### Which of the crystals of space group P3m1 that contain sulfur has the wanted band gap

We now ask which of 10 crystals of space group P3m1 that contain sulfur has a band gap of 1.63 eV, within 0.07 eV. The band gap is calculated with PBE in FLEUR, one candidate at a time. Before these calculations, the structures were relaxed with a different method, LDA. The following table shows the mean atomic mass for all candidates, taken as known.

```
candidate	mean atomic mass (u)
Zn4SeS3	55
Zn6SeS5	53
Pb3TeSeS	143
Ge3TeSeS	76
Hg6SeS5	120
Hg2SeS	128
Zn3CdTe2SeS	84
Zn5CdS6	53
Zn2SeS	60
Hg4SeS3	122
```

Earlier results for crystals of space group P3m1 that contain sulfur show that those with a higher mean atomic mass mostly have a smaller band gap. We use this to guide the choice of candidates.

1. We start the search with Zn6SeS5 and obtain 1.86 eV.
2. The result is above the target. We therefore choose a candidate with a higher mean atomic mass, namely Zn2SeS at 60 u, and obtain 1.66 eV.

This is close enough to the target, so we have found the crystal in question.